Share of Zr replaced by Al as a control on the volume per atom of Zr (fcc)

We ask at which share of Zr replaced by Al the volume per atom of Zr (fcc) reaches 22.402 Å³, within 0.300 Å³, and answer with PBEsol calculations in VASP. The answer has to come from a fixed set of settings, because runs are possible only at 0, 25, 50, 75 and 100 %.

Our first setting is 100 %. It gives 16.145 Å³.

Our first choice is the setting at one end of the range, and the result is too low. Only one side is left to search. We continue with 75 %, which gives 16.894 Å³.

The value approaches the target but does not reach it. At 50 %, further along, we get 18.790 Å³.

A straight line through the last two runs reaches the target at about 2 %. The nearest available setting is 0 %, which gives 22.274 Å³.

The result matches 22.402 Å³ within the tolerance, which ends the search.